Calculations with vdW-DF-cx, run in SIESTA, are used to find the biaxial strain in the (0001) plane at which ZrMoN2 (P-6m2) has a mean nearest-neighbour distance of 2.0984 Å to within 0.0020 Å. No settings other than -0.5, 0, +0.5 and +1 % are available for calculation.

At +0.5 %, the first result is 2.1089 Å. −0.5 % is chosen next because the value is too high and stretching a crystal usually moves its atoms apart. It gives 2.0879 Å. A straight line through the last two runs reaches the target at about 0.00 %. The nearest available setting is 0 %, which gives 2.0984 Å. The run at 0 % gives 2.0984 Å, which meets the target of 2.0984 Å.